Here we search for the biaxial strain in the (001) plane at which the minimum direct gap of Ga4As3P (I-42m) equals 0.68 eV to within 0.01 eV, using PBE in VASP. We can only run the calculation at -4.5, -3, -1.5 and 0 %.

We start at 0 %, which gives 0.50 eV. A first run at the outermost setting gave a value that was too low. The only way to go from there is toward the other end, so we tried -1.5 % next and got 0.57 eV. Drawing a straight line through the last two results puts the target at about -3.9 %. We run at -4.5 %, the closest setting available, and get 0.68 eV. That is within the tolerance, so the search stops here.